This search covers 12 crystals of space group P3m1 that contain arsenic. The aim is a lattice parameter a of 4.247 Å, with a tolerance of 0.020 Å, and the lattice parameter a is computed with PBE+D3 in CP2K for one candidate at a time. For each candidate we already know the mean atomic mass, as shown below.

```
candidate  mean atomic mass (u)
AlIn3As3P                 78.40
AlIn3As3N                 76.28
In2AsN                    79.64
AlGaSbAs                  73.35
GaInAsN                   68.37
GaInAsP                   72.61
Ga2InAs2P                 72.51
AlTlAsP                   84.31
B3SbAsP                   43.35
GaIn2As3                  87.35
Ga6AsP5                   54.01
Al3AsP2                   36.30
```

For crystals of space group P3m1 that contain arsenic, previous results suggest that the mean atomic mass and the lattice parameter a tend to rise together: a higher mean atomic mass mostly means a larger lattice parameter a. The search makes use of this.

The first candidate is In2AsN, and its lattice parameter a comes out as 3.911 Å. The result is below the target, which points to a crystal with a higher mean atomic mass. Next is GaIn2As3 (87.35 u), giving 4.252 Å. The result lies close enough to 4.247 Å, which makes this crystal the one we wanted. The search ended after two runs.